Screening films that contain thallium by ionisation energy

Among 11 films that contain thallium, we want one whose ionisation energy is 4.58 eV, within 0.05 eV. The ionisation energy is calculated for each candidate in turn, with r2SCAN in VASP. The crystal structures had been relaxed beforehand with PBEsol.

From earlier calculations, the candidates have the following values of band gap:

```
candidate,crystal structure,film,band gap (eV)
CsK3Tl2Br6(11-20),–,"7 Å, Tl at the surface",3.83
Tl2BrCl(11-20),R-3m,9.1 Å,3.32
TlBiTeSe(11-20),R3m,6.6 Å,0.41
InTlS2(11-20),R-3m,7.7 Å,1.32
TiTl2F6(11-20),P-3m1,8.8 Å,3.91
InTlSe2(101),I4/mcm,10.4 Å,1.56
KMg3Tl2Bi3(100),–,"7 Å, Tl at the surface",0.47
Tl3IBr2(11-20),P-6m2,4.5 Å,3.11
CsTlICl(110),P4mm,13.7 Å,3.34
AlTlSeS(11-20),R3m,7.3 Å,1.51
In3Tl2I5(001),–,"12 Å, Tl at the surface",1.79
```

Earlier work on films that contain thallium gives a useful rule of thumb: larger band gap, mostly higher ionisation energy. That is what steers the next pick.

The first candidate is Tl3IBr2(11-20), and its ionisation energy comes out at 5.45 eV.

That is too high, so we move to a crystal with a smaller band gap: In3Tl2I5(001), at 1.79 eV. It gives 5.07 eV.

The result is above target, so a smaller band gap is called for. InTlS2(11-20) has 1.32 eV and comes out at 5.72 eV.

The result for InTlS2(11-20) goes the opposite way from what the rule of thumb suggests. Clearly more than band gap is at play here. We keep going. Since the value is too high, we try TlBiTeSe(11-20), which has a smaller band gap of 0.41 eV. Result: 4.49 eV.

A straight line through the last two results puts the target at a band gap of about 0.48 eV. Of the crystals left, KMg3Tl2Bi3(100) comes nearest, at 0.47 eV, and it gives 4.56 eV.

The search is done, since this crystal is the match. Total: five runs.